To identify which of 12 crystals that contain selenium reaches an effective hole mass of 1.1 mₑ within 0.1 mₑ, the effective hole mass is calculated candidate by candidate with rev-vdW-DF2 as implemented in VASP 6.6.1.

As a starting point, the minimum direct gap of each candidate, as determined in earlier calculations, is shown below.

| candidate | structure | minimum direct gap (eV) |
|---|---|---|
| In4TeSeS2 | Cm | 0.363 |
| ZnPbSe2 | Cm | 0.988 |
| Ge5Sn3Se5S3 | Pm | 0.741 |
| Mo2TeSeS2 | P3m1 | 1.202 |
| W4TeSe3S4 | Pm | 1.144 |
| SnPbSeS | Amm2 | 0.676 |
| Bi6Te7Se2 | C2/m | 0.306 |
| PdSeO3 | P2_1/m | 1.319 |
| MgPbSeS | P6_3mc | 1.905 |
| W4Te3Se5 | Pm | 0.928 |
| Pb2Bi2Se5 | P-3m1 | 0.347 |
| W3MoSe8 | Pmm2 | 1.102 |

Among crystals that contain selenium, a larger minimum direct gap has been found in earlier results to go mostly with a larger effective hole mass, and the selection was guided accordingly. The search is begun with ZnPbSe2, giving 0.3 mₑ. This result is too low, so a crystal with a larger minimum direct gap is taken next: PdSeO3, with a minimum direct gap of 1.319 eV. It gives 2.2 mₑ. A linear estimate from the two most recent results suggests a minimum direct gap of roughly 1.127 eV. The closest candidate left is W4TeSe3S4, at 1.144 eV, which yields 0.9 mₑ. A straight-line estimate through the latest two results gives a minimum direct gap of about 1.171 eV. Of the candidates not yet calculated, Mo2TeSeS2 lies nearest, at 1.202 eV, and yields 1.1 mₑ. The target of 1.1 mₑ is reached within the tolerance, and the search was completed after four runs with this crystal.